The task is to bring the density of Sr2HfPbO6 (Fm-3m) to 7.41 g/cm³, within 0.01 g/cm³, by changing the pressure. Each run is a MACE-MPA-0 calculation in MACE. We can only run the calculation at 0, 1.5, 3 and 4.5 GPa. No other settings are available.

We begin with 0 GPa and obtain 7.34 g/cm³. So far the result is too low. Because pressure raises the density, the next setting is 1.5 GPa. It gives 7.41 g/cm³. This meets the target. The search is over after two runs.